The aim was to find the strain along [100] under uniaxial stress that brings the mean nearest-neighbour distance of Ba2NbGaO6 (P4/mmm) to 2.1624 Å, within a tolerance of 0.0010 Å, on the basis of MACE-MPA-0 calculations carried out in MACE. Runs can be carried out only at -2.4, -1.6, -0.8 and 0 %, with no intermediate settings.

The first run, at 0 %, gives 2.1742 Å. With the current value too high, the choice of the next setting follows from the fact that stretching a crystal usually moves its atoms apart. Accordingly, −0.8 % is calculated next and yields 2.1692 Å. From a straight line through the last two points, the target should lie at roughly −1.89 %. The run at −1.6 %, the nearest setting available, yields 2.1643 Å. This moves toward the target without reaching it, and the next run, further on at −2.4 %, yields 2.1594 Å. Although the target of 2.1624 Å falls between the results for −2.4 % and −1.6 %, which are neighbours among the available settings, neither lies within the tolerance. We therefore report −1.6 % as the closest setting, with 2.1643 Å. A straight line through the two results crosses the target at about −1.91 %.